### Ba2HfTiO6 (P4/mmm): mean nearest-neighbour distance against biaxial strain in the (100) plane

We seek the biaxial strain in the (100) plane at which Ba2HfTiO6 (P4/mmm) has a mean nearest-neighbour distance of 2.1796 Å, to within 0.0005 Å. The mean nearest-neighbour distance is calculated with PBEsol using GPAW. Consider only 0, +0.5, +1 and +1.5 %, since runs at any other setting are not possible here.

The first run, at 0 %, gives 2.1723 Å. The current result is too low. It is known that stretching a crystal usually moves its atoms apart. The search therefore moves to +0.5 %, which gives 2.1758 Å. A linear estimate based on the last two runs gives about +1.04 %. At +1 %, the nearest available setting, the result is 2.1795 Å. The value is accepted. In total, three runs were made.